Which biaxial strain in the (0001) plane brings the volume per atom of GaInN2 (R-3m) to 10.462 Å³, give or take 0.040 Å³? The calculations below, done with PBEsol in VASP, settle it. The available runs are at -3.6, -2.4, -1.2 and 0 %, and computing at any other setting was not possible.

I began at 0 % and got 10.982 Å³. Given that stretching a crystal usually gives it more volume and that the result is too high, -2.4 % is next. That run returned 10.580 Å³. Linearly, the last two runs point to about -3.1 %. I used -3.6 %, the nearest setting, and got 10.382 Å³. The search ends without a match. Results for -3.6 % and -2.4 % bracket 10.462 Å³, yet both miss the tolerance. Of the two, -3.6 % is closer (10.382 Å³). A linear estimate puts the target at about -3.1 %.